**Crystals of 5 elements with a chosen band gap**

Here we look for a crystal among 12 crystals of 5 elements with a band gap of 1.081 eV, within 0.090 eV, calculating the band gap with r2SCAN in the unnamed code candidate by candidate.

The mean atomic mass of each candidate is already known and listed below.

| candidate | structure | mean atomic mass (u) |
|---|---|---|
| ScAlIn4As4N2 | P3m1 | 72 |
| Cs2InAgBr3Cl3 | Fmm2 | 83 |
| Al2GaSbAsP | P1 | 59 |
| Al4In2Sb4AsP | Cm | 78 |
| Cu2SeC2SN2 | Pm | 36 |
| Zn3Cd3TeSe3S2 | P31m | 80 |
| BaScAlB2O7 | R3 | 29 |
| Y2Sc2Ga2InN7 | Imm2 | 44 |
| Li2YSbTe3Se | Pm | 86 |
| Cu2HgSiSeS3 | Cm | 66 |
| Al2In4SbAs3P2 | P1 | 77 |
| AlGa2InSb3As | Pm | 90 |

In earlier results for crystals of 5 elements, the ones with a higher mean atomic mass mostly had a smaller band gap. This serves as a guide for the search.

A first calculation for Zn3Cd3TeSe3S2 yields a band gap of 1.440 eV. That is above the target. Next comes Li2YSbTe3Se, with a higher mean atomic mass of 86 u, and it gives 1.133 eV. This is the crystal that was being looked for, so the search ends here.